For Al5GaN6 (P31m), the biaxial strain in the (10-10) plane is varied until the effective hole mass is within 0.005 mₑ of 0.717 mₑ. The runs use LDA in VASP 6.6.1. No runs can be made at settings other than -1, 0, +1 and +2 %.

The initial run is at +2 %. It gives 0.796 mₑ. The first run used the setting at one end of the range. Its value was too high. Only settings on one side are left, so +1 % is next. It gives 0.727 mₑ. The last step went the right way but not far enough, so the next run is at 0 %. It gives 0.703 mₑ. The search ends without a setting inside the tolerance. Of the two neighbours 0 % and +1 %, which bracket 0.717 mₑ, the closer result comes from +1 %, with 0.727 mₑ. Interpolating linearly between them gives about +0.6 %.